The question was at which strain along [010] under uniaxial stress the volume per atom of CoMoGe2 (P2_1) would reach 13.799 Å³, within 0.009 Å³. Calculations with PET-OMAD-S in UPET were used to answer it. Only the settings -1, 0, +1 and +2 % were open to calculation.

A first run was made at 0 %. It gave 13.745 Å³. Because stretching a crystal usually gives it more volume, and the value up to this point was too low, +1 % was taken as the next setting. It yielded 13.800 Å³. The result was therefore close enough to the target of 13.799 Å³, and no further runs were made. Interpolated between the runs, the setting for exactly 13.799 Å³ came out at about +0.98 %.